Calculations in VASP with HSE06 give the band gap of one candidate at a time. The search covers 16 crystals that contain cerium. The target is 2.518 eV, within 0.200 eV. Structure relaxation was done separately, with PBEsol.

For every candidate, the mean atomic mass is known in advance:

| candidate | structure | mean atomic mass (u) |
|---|---|---|
| Ce2HfO6 | P-3m1 | 62 |
| CeCO | C2/m | 56 |
| Sr2CeSnO6 | P4/mmm | 53 |
| Ce2ZrO6 | P-3m1 | 52 |
| CeO2 | fluorite | 57 |
| SrCeO3 | P3m1 | 55 |
| Ba2CeZrO6 | P4/mmm | 60 |
| Ce2SnPbO6 | R3 | 70 |
| Ce2AsICl2 | P4mm | 92 |
| Ce2SnO6 | P-3m1 | 55 |
| CeTe | rock salt | 134 |
| CeO2 | I4_1/amd | 57 |
| Ba2CeTiO6 | P4/mmm | 56 |
| Li8CeO6 | R-3 | 19 |
| CeBiS2O | P4/nmm | 86 |
| Ba2CeSnO6 | P4/mmm | 63 |

Among crystals that contain cerium, a higher mean atomic mass mostly goes with a smaller band gap. Earlier results show this. We use it to pick the next candidate. Candidate one is Ce2AsICl2. Its calculated band gap is 0.000 eV. This falls short. A lower mean atomic mass should help, so CeO2 (I4_1/amd) is tried. Its mean atomic mass is 57 u, its result 3.485 eV. The linear estimate is a mean atomic mass of about 67 u. Nearest among the rest is Ce2SnPbO6, with 70 u. Its result is 2.531 eV. The search ends with Ce2SnPbO6. Its value of 2.531 eV lies within the tolerance. Total: three runs.